From 11 crystals of four elements, a crystal is to be identified whose volume per atom is 10.7 Å³, within 0.7 Å³. The volume per atom is obtained one candidate at a time from PBE calculations in VASP.

For each candidate, the already known mean atomic mass is listed below.

```
candidate            mean atomic mass (u)
Dy2Co3Si3Sn2 (Ibam)                    82
Sc3CoRu2Ge3 (Amm2)                     68
Al6SbAs3P2 (Cm)                        48
AlGa2InO6 (R3)                         38
BaSr2Ti3O9 (Cmmm)                      40
ZrSi3Ge2C2 (Cmm2)                      43
Ga3InSb2N2 (R3m)                       74
K2CdSiSe4 (I-4)                        67
Cu3AsP2Cl2 (Fmm2)                      50
CsPbI2Br (P4/mmm)                     135
YTi2Co3Si3 (Amm2)                      50
```

Earlier results for crystals of four elements show that those with a higher mean atomic mass mostly have a larger volume per atom. This guides the choice of candidates. For Al6SbAs3P2, the first candidate, the calculation gives 23.6 Å³. To lower the result, the search moves to a lower mean atomic mass: BaSr2Ti3O9, with 40 u, gives 12.5 Å³. The last two results, joined by a straight line, point to a mean atomic mass of about 39 u. The nearest candidate left is AlGa2InO6 (38 u), which gives 10.4 Å³. The search is thus complete: this crystal meets the requirement within the tolerance.